I searched 15 crystals of space group R3m for a longitudinal speed of sound of 9.647 km/s, allowing 0.200 km/s. The calculations were made with GFN1-xTB in tblite, one candidate after another.

Each candidate's mean atomic mass, known in advance, is given below:

```
candidate    mean atomic mass (u)
Al2GaIn4P7                     57
GeSnC12                        24
In4BiAsP2                     101
Si3Ge6Sn5                      80
AlB4As4N                       38
AlGa4As4N                      62
Al4In3As3P4                    57
GaIn4AsP4                      73
Si4Ge7Sn3                      70
GaB4N5                         18
Ga5SbAs2P2                     68
B4AsP3                         26
Al3In2AsP4                     51
Al8As4P3N                      39
Al4GaP5                        33
```

In earlier results for crystals of space group R3m, the mean atomic masses and longitudinal speeds of sound mostly move in opposite directions, a higher mean atomic mass going with a lower longitudinal speed of sound. I used this when choosing among the candidates.

1. I began with Ga5SbAs2P2, whose longitudinal speed of sound came out as 4.546 km/s.
2. That is too low, so I took a crystal with a lower mean atomic mass next: GeSnC12, with a mean atomic mass of 24 u. It gave 10.436 km/s.
3. The last two results, taken on a straight line, point to a mean atomic mass of about 30 u. With 33 u, Al4GaP5 comes nearest of the remaining candidates, and its result was 6.843 km/s.
4. Joining the last two results by a straight line suggests a mean atomic mass of about 26 u. I took B4AsP3 (26 u), the nearest of those left, and obtained 9.734 km/s.

That result identifies the crystal I was looking for, and no further candidates were examined.